## Crystals that contain indium: locating a crystal with a prescribed minimum direct gap

To identify a crystal with a minimum direct gap of 1.259 eV (tolerance 0.100 eV) among 12 crystals that contain indium, PBEsol calculations were run in Quantum ESPRESSO 7.5 for one candidate at a time.

The following table gives the mean atomic mass of each candidate, which was available beforehand.

\begin{tabular}{lrr}
\hline
candidate & structure & mean atomic mass (u) \\
\hline
YAl2Ga2InP6 & Cm & 48.58 \\
In4AsP3 & R3m & 78.39 \\
ScInCd3O6 & R3m & 53.91 \\
Al3InN4 & Pm-3m & 31.47 \\
Sc2GaInO6 & P-6m2 & 37.04 \\
InTl2Br3 & Cmmm & 127.22 \\
NaSrIn3P4 & P-43m & 64.33 \\
ScAl2InN4 & P-42m & 33.72 \\
InBiO3 & Cm & 74.36 \\
Sc3Ga3In2N8 & Pm & 42.86 \\
In2BrN & R3m & 80.89 \\
AlInAsP & Pmm2 & 61.92 \\
\hline
\end{tabular}

Earlier results for crystals that contain indium showed that those with a higher mean atomic mass mostly had a smaller minimum direct gap. This guided the choice of candidates.

The first candidate was AlInAsP, for which the minimum direct gap came out as 1.017 eV. The value was below the target. A crystal with a lower mean atomic mass, ScInCd3O6 at 53.91 u, was calculated next and yielded 0.523 eV. For ScInCd3O6, the value moved away from the target in spite of the rule of thumb. Other factors besides the mean atomic mass evidently played a role, and further candidates were calculated. Since the value fell short of the target, the next candidate had a lower mean atomic mass. This was ScAl2InN4 (33.72 u), which gave 2.606 eV. The straight line through the previous two results reached the target at a mean atomic mass of about 46.78 u. Among those left, YAl2Ga2InP6 was nearest, at 48.58 u, and its result was 1.212 eV. This matched the target of 1.259 eV within the tolerance, so this crystal was the one being looked for.